**Looking among crystals of space group P4/mmm that contain samarium for one with a given density of states near the Fermi level**

To find a crystal among 8 crystals of space group P4/mmm that contain samarium with a density of states near the Fermi level of 5.143 states/eV per atom (within 0.100 states/eV per atom), I calculated candidates one at a time using PBEsol in VASP 6.6.1.

Based on earlier calculations, the candidates have the following mean nearest-neighbour distance:

```json
[
  {"candidate": "SmY", "mean nearest-neighbour distance (Å)": 3.523},
  {"candidate": "CeSm", "mean nearest-neighbour distance (Å)": 3.331},
  {"candidate": "SmGd2AlN", "mean nearest-neighbour distance (Å)": 2.602},
  {"candidate": "SmIn5Rh", "mean nearest-neighbour distance (Å)": 2.880},
  {"candidate": "Sm2NiSnO6", "mean nearest-neighbour distance (Å)": 2.056},
  {"candidate": "LaSm", "mean nearest-neighbour distance (Å)": 3.600},
  {"candidate": "CaSm", "mean nearest-neighbour distance (Å)": 3.647},
  {"candidate": "SmTi2AlN", "mean nearest-neighbour distance (Å)": 2.315}
]
```

The choice is guided by a trend seen in earlier results for crystals of space group P4/mmm that contain samarium: a larger mean nearest-neighbour distance mostly goes with a higher density of states near the Fermi level. The first candidate is SmGd2AlN, and its density of states near the Fermi level comes out as 1.958 states/eV per atom. With the last result too low, CaSm follows (mean nearest-neighbour distance 3.647 Å, which is larger), and it gives 5.206 states/eV per atom. This crystal matches 5.143 states/eV per atom within tolerance, which ends the search.